This search looks for a crystal with a density of 4.433 g/cm³, within 0.200 g/cm³, among 9 crystals of space group Cm. Each candidate is calculated separately with r2SCAN as implemented in GPAW 26.7.0. The following table lists the mean atomic mass, already known, for each candidate.

\begin{tabular}{lr}
\hline
candidate & mean atomic mass (u) \\
\hline
AlInO3 & 37.96 \\
Ge5Te4S & 90.56 \\
TaNbMo2As8 & 88.76 \\
Mg3HgSe2S2 & 61.95 \\
Ge2Sb2Te4Se & 108.68 \\
Pt3IrSi4 & 111.22 \\
Al3InBi3As & 112.20 \\
YAlO3 & 32.78 \\
Mg2ZnCdSe4 & 67.79 \\
\hline
\end{tabular}

Earlier results show that for crystals of space group Cm the density is mostly higher when the mean atomic mass is higher. The choice of candidates follows this trend.

1. The first candidate is Al3InBi3As, with a calculated density of 6.020 g/cm³.
2. This is above the target, so a crystal with a lower mean atomic mass is taken next: Ge5Te4S, with a mean atomic mass of 90.56 u. It gives 5.692 g/cm³.
3. Since the value exceeds the target, the search moves to a lower mean atomic mass and takes Mg2ZnCdSe4 (67.79 u). Its result is 4.348 g/cm³.

The result agrees with the target of 4.433 g/cm³ within the tolerance, and this crystal is therefore the one that was sought.